# WC (WC type): the biaxial strain in the (0001) plane for a given strain normal to the plane

The question is which biaxial strain in the (0001) plane brings the strain normal to the plane of WC (WC type) to -0.380 % within 0.040 %. It is answered by runs with PBEsol in GPAW. Runs are possible only at -1, -0.5, +0.5 and +1 %.

A first calculation at +0.5 % yields -0.186 %. So far the value is too high. It is known that a crystal that is stretched in a plane usually gets thinner across it. This points to +1 % as the next setting. The result is -0.369 %. This is within the tolerance. The search ends.